For Ge3SnSe3S (Pm), the strain along [010] under uniaxial stress giving a volume per atom of 23.995 Å³, to within 0.009 Å³, was sought through a series of calculations with rev-vdW-DF2 in Quantum ESPRESSO 7.5. Only the settings 0, +1.2, +2.4 and +3.6 % were open to calculation.

At +1.2 %, the starting point, the result was 23.930 Å³. It was known that stretching a crystal usually gives it more volume. As the value was too low, +3.6 % was chosen next, and it gave 24.066 Å³. A straight line through the last two runs reached the target at about +2.3 %. The nearest available setting, +2.4 %, gave 23.994 Å³. The target of 23.995 Å³ was thereby met within the tolerance, and the search ended after three runs.